This search looks for the biaxial strain in the (100) plane that gives CoAgSi2 (Pmc2_1) a density of 6.814 g/cm³. The tolerance is 0.005 g/cm³. Each run uses PBEsol in VASP 6.6.1. Only -3, -2, -1 and 0 % can be used. Other settings are not available for runs.

At 0 %, the first calculation gives 6.744 g/cm³. So far the result is too low. Since stretching a crystal usually lowers its density, the search moves to −2 %. That run gives 6.816 g/cm³. That is close enough to 6.814 g/cm³. No further runs are needed.